**Screening crystals of space group I-4 for a required band gap**

We look among 15 crystals of space group I-4 for one with a band gap of 3.0 eV, to within 0.2 eV. Each candidate is calculated separately with TPSS in VASP 6.6.1. Structural relaxation was done separately, with r2SCAN, ahead of the calculations reported here.

Each candidate's mean atomic mass is known beforehand and appears in the table below.

| candidate | mean atomic mass (u) |
|---|---|
| Ga2HgSe4 | 94 |
| ZnCdGe2P4 | 56 |
| MgCdPb2P4 | 84 |
| ZnIn2Se4 | 87 |
| In2CdS4 | 67 |
| Hf2NbAlO8 | 50 |
| MgCdPb2N4 | 76 |
| Al2CdSe4 | 69 |
| Ga2CuAgSe4 | 78 |
| AlGaCdSe4 | 75 |
| ZrHfGe2O8 | 45 |
| KLaZrSnO6 | 48 |
| MgCdPb2As4 | 106 |
| Hf2NbGaO8 | 54 |
| Ga2CuAuSe4 | 89 |

In earlier results for crystals of space group I-4, candidates with a higher mean atomic mass mostly showed a smaller band gap. That trend guides the selection here.

The first candidate is ZnCdGe2P4, and its band gap comes out at 1.2 eV. To bring the value up toward the target, we try a lower mean atomic mass. ZrHfGe2O8, at 45 u, gives 4.3 eV. A straight line through the last two results suggests a mean atomic mass near 50 u. Hf2NbAlO8, at 50 u, is the nearest remaining candidate and yields 3.1 eV. That meets the requirement, and this crystal is the one the search was after. The search took three runs.